Question: which of 16 films with (11-20) faces that contain arsenic has an electron affinity of 3.65 eV, within 0.06 eV? The electron affinity is calculated for one candidate at a time, with HSE06 in VASP 6.6.1. Geometries come from an earlier relaxation with PBE. The table below gives the band gap of the candidates as found in earlier calculations.

<table>
<tr><th>candidate</th><th>crystal structure</th><th>film</th><th>band gap (eV)</th></tr>
<tr><td>Cd2AsBr(11-20)</td><td>P3m1</td><td>9.0 Å</td><td>1.519</td></tr>
<tr><td>GaInSbAs(11-20)</td><td>P3m1</td><td>8.7 Å</td><td>1.541</td></tr>
<tr><td>GaIn2Sb2As(11-20)</td><td>P3m1</td><td>6.7 Å</td><td>0.879</td></tr>
<tr><td>AlGaInAs3(11-20)</td><td>P3m1</td><td>6.2 Å</td><td>1.014</td></tr>
<tr><td>Al2SbAs(11-20)</td><td>R3m</td><td>6.3 Å</td><td>0.671</td></tr>
<tr><td>CaMg2BiAs(11-20)</td><td>–</td><td>10 Å, As at the surface</td><td>1.132</td></tr>
<tr><td>Mg2Sn2BiAs3(11-20)</td><td>–</td><td>9 Å, Bi at the surface</td><td>0.805</td></tr>
<tr><td>GaIn2As3(11-20)</td><td>P3m1</td><td>4.3 Å</td><td>2.154</td></tr>
<tr><td>Al3GaAs3P(11-20)</td><td>R3m</td><td>10.0 Å</td><td>1.520</td></tr>
<tr><td>Al2InSb2As(11-20)</td><td>P3m1</td><td>4.4 Å</td><td>2.134</td></tr>
<tr><td>Al2Ga2SbAs3(11-20)</td><td>R3m</td><td>10.4 Å</td><td>1.312</td></tr>
<tr><td>AlGaSbAs(11-20)</td><td>P3m1</td><td>8.5 Å</td><td>1.787</td></tr>
<tr><td>Al2BAs3(11-20)</td><td>P3m1</td><td>7.7 Å</td><td>1.519</td></tr>
<tr><td>Ga2SbAs(11-20)</td><td>P3m1</td><td>6.3 Å</td><td>1.125</td></tr>
<tr><td>AlGa2SbAs2(11-20)</td><td>P3m1</td><td>8.4 Å</td><td>1.570</td></tr>
<tr><td>SrZn2As2(11-20)</td><td>P-3m1</td><td>8.5 Å</td><td>1.474</td></tr>
</table>

Guide for the choice: in earlier results for films with (11-20) faces that contain arsenic, a larger band gap mostly comes with a smaller electron affinity.

First candidate: Al2InSb2As(11-20), with an electron affinity of 3.48 eV.

To bring the value up, AlGaSbAs(11-20) is chosen (band gap 1.787 eV, smaller). Result: 3.68 eV.

This crystal fits the target, and the search ends after two runs.